**Finding a crystal with a given density among crystals that contain magnesium**

There are 15 crystals that contain magnesium to choose from. We want a density of 2.82 g/cm³, with a tolerance of 0.20 g/cm³. Quantum ESPRESSO computes one candidate at a time with PBE.

For every candidate, the mean atomic mass is already known. It is listed below.

```
candidate                  mean atomic mass (u)
KMgCl3 (cubic perovskite)                    34
MgAu3 (P6_3/mmc)                            154
MgPb (C2/m)                                 116
Y2MgGeS6 (P-6m2)                             47
MgSc2C2 (P-6m2)                              28
Ca3MgO4 (Pm-3m)                              26
MgPd3 (Cu3Au type)                           86
Mg6Te3SeS2 (P-62m)                           56
MgRuP2 (R3m)                                 47
Mg2Cd (antifluorite)                         54
La2MgTiO6 (P4/mmm)                           45
YMgAg (P6_3/mmc)                             74
Ca2MgMoO6 (I4/m)                             30
Mg5HgTe4Se2 (P3m1)                           83
MgSnSe2 (R-3m)                               75
```

The choice rests on earlier results for crystals that contain magnesium. There, a higher mean atomic mass mostly comes with a higher density. We start with MgPb. The result is 7.20 g/cm³. This is too high. So a crystal with a lower mean atomic mass comes next. That is YMgAg, with a mean atomic mass of 74 u. It gives 5.25 g/cm³. The result lies above the target. So we move to a lower mean atomic mass. Y2MgGeS6, with 47 u, gives 3.27 g/cm³. Draw a straight line through the last two points. It meets the target near a mean atomic mass of 41 u. La2MgTiO6 is closest, at 45 u, and yields 6.05 g/cm³. The value for La2MgTiO6 moved further from the target. The tendency with mean atomic mass does not hold here. The search proceeds. To bring the result down, MgSc2C2 was taken next, as its mean atomic mass of 28 u is lower. It gave 2.92 g/cm³. This crystal meets the target of 2.82 g/cm³. The search stops here.